Finding the pressure that gives NaBr (rock salt) a chosen lattice parameter a

The task is to find the pressure at which NaBr (rock salt) has a lattice parameter a of 5.6824 Å, give or take 0.0200 Å. We use PBEsol in Quantum ESPRESSO and try one setting after another. Only 0, 2, 4 and 6 GPa are available as settings for the runs, and any answer must be chosen from among them.

A first run at 6 GPa gives us 5.5857 Å. With a value that is too low, we can use what physics tells us to pick the next setting. In this case pressure usually shortens the lattice parameters, which points toward 4 GPa, and that setting gives 5.6729 Å. This is close enough to 5.6824 Å to count as a match, so no further runs are needed. In total we made two runs.